The goal is a density of 2.244 g/cm³ for LiF (rock salt), within 0.020 g/cm³. We vary the share of F replaced by Cl and calculate each setting with PBEsol in the unnamed code. We can run the calculations only at 0, 25, 50, 75 and 100 %.

Our first run uses 0 % and returns 2.676 g/cm³.

Our first run sits at an extreme setting, and its value comes out too high. Only settings on one side remain, so we try 25 % next, which gives 2.366 g/cm³.

Since the last step helps but is too small, we go on to 50 % and obtain 2.233 g/cm³.

The result falls within the tolerance, and we stop after three runs.